### Selecting one of the crystals of three elements by its minimum direct gap

Which of 11 crystals of three elements has a minimum direct gap of 1.622 eV, within 0.080 eV? The minimum direct gap is calculated for one candidate at a time with r2SCAN+D3(BJ) in the unnamed code.

From earlier calculations, the candidates have the following volumes per atom:

```
candidate  structure  volume per atom (Å³)
ZrSnS4         P-3m1                 22.83
LiBiO2         P-6m2                 15.32
YTlO3            R32                 14.47
SnBr2F2         Cmmm                 27.59
K3Li3Bi2       P-6m2                 33.27
H2C7O6           P-1                 10.21
Ga2CdTe4         I-4                 32.01
ZnGeO3           R-3                  9.77
KYS2            R-3m                 25.39
LiCuS       P6_3/mmc                 14.16
ZnGe2H6       P2_1/c                 13.24
```

The choice follows a trend from earlier results for crystals of three elements: where the volume per atom is larger, the minimum direct gap is mostly smaller.

1. The search starts with K3Li3Bi2, which yields 0.646 eV.
2. The result lies below the target. A crystal with a smaller volume per atom comes next, ZrSnS4 (22.83 Å³), and gives 1.953 eV.
3. A straight line through the two latest results reaches the target at a volume per atom near 25.47 Å³. KYS2 has the closest volume per atom of the remaining crystals, 25.39 Å³, and yields 3.413 eV.
4. KYS2 goes against the rule of thumb, since its result lies further from the target. The volume per atom alone does not decide the outcome. To bring the value down, the next choice has a larger volume per atom: Ga2CdTe4, with 32.01 Å³, giving 1.673 eV.

This crystal is the match, and the search concludes.